## Biaxial strain in the plane normal to [111] and the energy above the undeformed crystal of Pd (fcc): locating a target value

Exercise: at which biaxial strain in the plane normal to [111] does the energy above the undeformed crystal of Pd (fcc) reach 1.5 meV/atom, within 0.6 meV/atom? We answer this with calculations using r2SCAN in the unnamed plane-wave code. Only the following settings can be computed: -2.5, -2.08, -1.67, -1.25, -0.83 and -0.42 %.

First, a run at -1.67 %. This gives 8.1 meV/atom.

The value so far is too high. We know that the energy rises as the crystal is deformed further. So the next setting is -0.83 %, on the side this points to. It gives 1.9 meV/atom.

The result lies within the tolerance. We are done after two runs.